The task is set for MgZn2CdO4 (R3m). At which strain along [0001] under uniaxial stress does its transverse strain come to −0.6 %, within 0.1 %? Calculations with r2SCAN in VASP are used to answer this. Runs are possible only at -2, -1, +1 and +2 %.

The search is started at −2 %. The result is 0.6 %. The present value is too high. The side to search is set by a known relation: a crystal that is stretched in one direction usually shrinks across it. Accordingly +1 % is used. It yields −0.3 %. A straight line through the last two runs reaches the target at about +2.0 %. The nearest available setting is +2 %. It gives −0.6 %. The target of −0.6 % is therefore reached within the tolerance. The search stops here.